Calculations with r2SCAN in VASP are used to identify which of 13 crystals that contain cadmium has a minimum direct gap of 2.58 eV, to within 0.10 eV. They are done one candidate at a time. The calculations use structures that had previously been relaxed with PBEsol.

The following table gives the known mean atomic mass of every candidate.

| candidate | structure | mean atomic mass (u) |
|---|---|---|
| ZnAl4CdO8 | F-43m | 29.55 |
| ZnCd4Se2S3 | Imm2 | 76.91 |
| CsYCdSe3 | Cmcm | 95.19 |
| Cd2SeS | R-3m | 83.96 |
| CdTiO3 | R-3 | 41.65 |
| Cd3Te2S | P3m1 | 104.08 |
| Cd3HgTe4 | P-43m | 131.03 |
| Mg2ZnCdS4 | P3m1 | 44.33 |
| ZnCdGe4O10 | Amm2 | 39.27 |
| Cd5TeSe2S2 | Imm2 | 91.17 |
| Zn5CdO6 | R3 | 44.61 |
| Cd3SeS2 | P2/m | 80.05 |
| ScInCdO4 | R3m | 48.03 |

Among crystals that contain cadmium, a higher mean atomic mass has mostly been found together with a smaller minimum direct gap in earlier results. The search makes use of this. We begin with ScInCdO4, which gives 1.73 eV. This is too low, so a crystal with a lower mean atomic mass is chosen next: ZnAl4CdO8, with a mean atomic mass of 29.55 u. It gives 3.90 eV. A straight line through the last two results puts the target at a mean atomic mass of about 40.79 u. Of the remaining candidates, CdTiO3 comes nearest (41.65 u), and it gives 3.61 eV. The value is above the target, which points to a higher mean atomic mass. Accordingly, Zn5CdO6 (mean atomic mass 44.61 u) is calculated and gives 0.91 eV. The result falls short of the target. The next candidate therefore has a lower mean atomic mass: Mg2ZnCdS4 (44.33 u), which gives 2.54 eV. This agrees with the target of 2.58 eV within the tolerance, which identifies the crystal sought after five runs.